## Screening crystals of space group Cmmm that contain ruthenium for a given density

We look for a density of 11.1 g/cm³, within 0.2 g/cm³, among 10 crystals of space group Cmmm that contain ruthenium. Each candidate is calculated in turn with PET-OMAD-S in UPET.

We already have the mean atomic mass for all candidates, as listed here.

```
candidate   mean atomic mass (u)
NbRuW2O8                      57
Al4RuMo                       51
RuMo3Si8                      51
RuSO                          50
Lu2CoRu5B4                    80
IrRuMo2Si8                    59
RuGeSe4                       82
Al6CuRu5                      61
CoNi2RuSi8                    42
Ti2TaRu3                      97
```

In previous results for crystals of space group Cmmm that contain ruthenium, the density is mostly higher when the mean atomic mass is higher. That trend guides which candidate to try.

The search begins with Lu2CoRu5B4, whose density is 10.8 g/cm³.

The result is too low. We move to a crystal with a higher mean atomic mass, RuGeSe4 (82 u), which gives 6.3 g/cm³.

RuGeSe4 does not follow the rule of thumb: its result is further from the target. Other factors besides mean atomic mass play a part, so we go on. Since the value lies below the target, we take Ti2TaRu3, whose mean atomic mass is higher at 97 u. Its result is 11.0 g/cm³.

The result is within the tolerance. This is the crystal we were searching for.